Screening crystals that contain boron for a wanted effective hole mass

The question is which of 12 crystals that contain boron has an effective hole mass of 0.34 mₑ, within 0.02 mₑ. The effective hole mass is calculated for one candidate at a time with r2SCAN in VASP.

Here is the band gap for each candidate, taken from earlier calculations:

| candidate | band gap (eV) |
|---|---|
| B2CS (I-42d) | 1.6 |
| Ba2ZnB2O6 (R-3m) | 4.5 |
| AlB2As2P (P3m1) | 1.0 |
| B6As (R-3m) | 2.9 |
| ScAlB2N4 (P3m1) | 2.3 |
| B2SbP (R3m) | 0.5 |
| Al4BP5 (Cm) | 1.5 |
| Al2BAsP2 (I-4m2) | 1.0 |
| Al2InBN4 (Cm) | 2.5 |
| AlGaB2N4 (Pm) | 4.4 |
| GaIn4BN6 (P3) | 0.6 |
| B5SbAs4 (R3m) | 0.8 |

Among crystals that contain boron, the earlier results show a trend: a larger band gap mostly comes with a larger effective hole mass. This tells us where to look. I started with B6As, whose effective hole mass comes out as 0.59 mₑ. That is too high, so the next candidate should have a smaller band gap: B2CS, with 1.6 eV. It gives 0.33 mₑ. That is within tolerance, so this crystal is the answer to the search.